I searched 11 crystals of space group P4/mmm that contain niobium for a mean nearest-neighbour distance of 2.82 Å within 0.03 Å. The mean nearest-neighbour distance of each candidate was computed individually with PBEsol in SIESTA.

The mean atomic mass of each candidate is already known and is listed below.

```
candidate   mean atomic mass (u)
Nb2Ru9Mo                    99.3
NbSnPb2O6                   72.2
Ba2NbSnO6                   58.2
TiNbC2                      41.2
TaNbS2F4                    51.7
NbAu3                      171.0
Sr3Hf2NbO9                  57.1
CaNb2PbO6                   52.9
ZrNbC2                      52.0
HfNbC2                      73.9
TaNbC2                      74.5
```

Earlier results show a tendency among crystals of space group P4/mmm that contain niobium: a higher mean atomic mass mostly goes with a larger mean nearest-neighbour distance. This served as a guide for the choice.

1. I began with CaNb2PbO6, which gave 2.16 Å.
2. The value was too low. NbAu3 has a higher mean atomic mass (171.0 u) and gave 2.87 Å.
3. This is too high, so I turned to a crystal with a lower mean atomic mass: Nb2Ru9Mo, whose mean atomic mass is 99.3 u. It gave 2.70 Å.

The results and the search rule place the wanted crystal at a mean atomic mass between 99.3 u and 171.0 u. Because no untried candidate lies in that range, the search ends here after three runs. Of the crystals computed, NbAu3 came nearest, at 2.87 Å.